The aim is a crystal with an ionisation energy of 4.68 eV, within 0.10 eV, chosen from 14 films with (100) faces. Candidates are calculated one by one with PBE in CP2K. For each candidate the band gap is already available from earlier calculations. I list them here.

```
candidate	crystal structure	film	band gap (eV)
SiGe2Pb(100)	Pmn2_1	8.4 Å	0.21
SrHfO3(100)	I4/mcm	8.7 Å	3.64
SrZrO3(100)	Pnma	11.8 Å	3.66
HfSnO4(100)	P-42_1m	4.8 Å	2.32
LaTaO4(100)	I-4m2	6.0 Å	1.76
ZrO2(100)	–	8 Å, O at the surface	3.66
HgWTeO6(100)	P-42_1m	5.3 Å	2.97
In5AsP4(100)	Imm2	6.4 Å	0.70
ZrHfO4(100)	Cmmm	10.3 Å	2.61
CsLiTeO4(100)	I-4	6.0 Å	3.12
ZrSiO4(100)	I-4m2	5.6 Å	3.10
SiGeN2O(100)	P2_1	14.5 Å	2.89
Al2GaP2N(100)	I-4m2	7.3 Å	0.87
Si2Ge(100)	I-4m2	7.9 Å, H-capped	1.23
```

Among films with (100) faces, a larger band gap has mostly gone with a higher ionisation energy in earlier results, so I let that steer the search. I start with In5AsP4(100), whose ionisation energy comes out at 5.21 eV. Too high, then. I move to SiGe2Pb(100), whose band gap is smaller at 0.21 eV, and get 4.71 eV. That meets the target 4.68 eV within the tolerance, so the search ends with this crystal.